Tuning the effective electron mass of W2Se3S (single layer) by share of W replaced by Mo

The target is an effective electron mass of 0.38 mₑ for W2Se3S (single layer), with a tolerance of 0.01 mₑ. The share of W replaced by Mo is varied between runs, each calculated with r2SCAN in GPAW. At settings other than 0, 25, 50, 75 and 100 %, no runs could be done.

A first run is made at 0 %. It gives 0.33 mₑ. The first run was made at one end of the available range of settings, and its value was too low. Only settings on one side therefore remain, and the next run, at 25 %, gives 0.38 mₑ. The result therefore agrees with the target of 0.38 mₑ within the tolerance, and no further run is needed.